### Sheets that contain selenium: a search by electron affinity

The candidates are 9 sheets that contain selenium. The goal is an electron affinity of 3.931 eV, within 0.060 eV. We calculate the electron affinity of one candidate after another, with LDA in Quantum ESPRESSO 7.5. Before these calculations, the structures were relaxed with r2SCAN+D3(BJ).

Each candidate has a known band gap from earlier calculations. See the table.

| candidate | form | band gap (eV) |
|---|---|---|
| WMoSe2S2 | 3 layers | 1.0 |
| WSe2 | 2 layers | 1.3 |
| Mo2TeSe2S | 2 layers | 1.2 |
| BiSbSe3 | single layer | 0.6 |
| Zr2Se3S | 2 layers | 0.4 |
| ZrSe3 | 2 layers | 0.3 |
| Hf2TiSe3S3 | single layer | 0.2 |
| AlSe | 2 layers | 1.3 |
| MoTeSe | 4 layers | 0.4 |

For sheets that contain selenium, those with a larger band gap mostly have a smaller electron affinity. This guides the choice. Start with WMoSe2S2. The result is 4.356 eV. The result is above the target. We pick a crystal with a larger band gap. This is WSe2, at 1.3 eV. It gives 3.936 eV. This is the crystal we were looking for.